## Finding the pressure that gives Ta2Co3Mo3 (Amm2) the wanted lattice parameter c

We seek the pressure at which Ta2Co3Mo3 (Amm2) attains a lattice parameter c of 9.920 Å to within 0.007 Å, determining it through PET-OMAD-S calculations in UPET. Calculations are available only at 0, 3, 6 and 9 GPa, so the answer has to be drawn from these settings.

At 3 GPa, the initial calculation yields 9.965 Å. The result so far was too high, and since pressure usually shortens the lattice parameters, the next run used 6 GPa, which gave 9.917 Å. As this result falls within the tolerance around the target of 9.920 Å, the search stopped at this point.